## Adjusting biaxial strain in its plane to reach a set mean nearest-neighbour distance for Pb2SeS (single layer)

Aim: find the biaxial strain in its plane at which Pb2SeS (single layer) has a mean nearest-neighbour distance of 2.723 Å, within 0.001 Å. Calculations with PET-OMAD-S in UPET. Settings that can be run are limited to -1.5, -0.75, 0, +0.75 and +1.5 %.

Run 1, at 0 %, gives 2.729 Å. The value is above the target, and the direction is not yet known. Second run at -1.5 % gives 2.739 Å. A linear estimate gives about +0.90 %. Run at +0.75 %, nearest possible: 2.726 Å. A straight line through the last two runs reaches the target at about +1.27 %. Nearest available setting +1.5 %: 2.723 Å. That meets the target 2.723 Å within tolerance. Search stopped after four runs.